### Strain along [1-100] under uniaxial stress required for a given transverse strain of GaInSb2 (P3m1)

Problem: find the strain along [1-100] under uniaxial stress at which the transverse strain of GaInSb2 (P3m1) reaches 0.40 % within 0.08 %. The transverse strain is calculated with PBE in VASP 6.6.1. The set of permitted settings is restricted to -3, -1.5, +1.5 and +3 %.

Run 1: at +3 %, result −0.74 %.
Present result: too low. Relevant relation: a crystal that is stretched in one direction usually shrinks across it. Next setting: −1.5 %. Result at −1.5 %: 0.38 %.
The deviation from 0.40 % is within the tolerance. The search is complete after two runs.